### A target mean nearest-neighbour distance among crystals of three elements

A mean nearest-neighbour distance of 2.70 Å, within 0.03 Å, is sought among 11 crystals of three elements. Candidates are calculated one after another with revTPSS in VASP.

For all candidates, the mean atomic mass is known in advance. The values are as follows.

```
candidate  structure  mean atomic mass (u)
ZrHfO4         P-4m2                  55.6
Mg3TeC         Pm-3m                  42.5
ScAl2N3         P3m1                  23.5
LiMg2Ga      Heusler                  31.3
Sr2SiO4       I4/mmm                  38.2
LiTiSe2        P-3m1                  53.2
GaIn2P3         P3m1                  65.4
Fe3NiN         Pm-3m                  48.0
MgGeN2        P2_1/c                  31.2
InAlSb2        P-4m2                  96.3
Y2PS          P4/mmm                  60.2
```

Among crystals of three elements, a higher mean atomic mass mostly goes with a larger mean nearest-neighbour distance, according to earlier results. The search made use of this.

First, ZrHfO4 is tried. It gives a mean nearest-neighbour distance of 2.08 Å.

The value is too low. The search moves to a higher mean atomic mass. InAlSb2, with 96.3 u, gives 2.72 Å.

This crystal is therefore the one sought.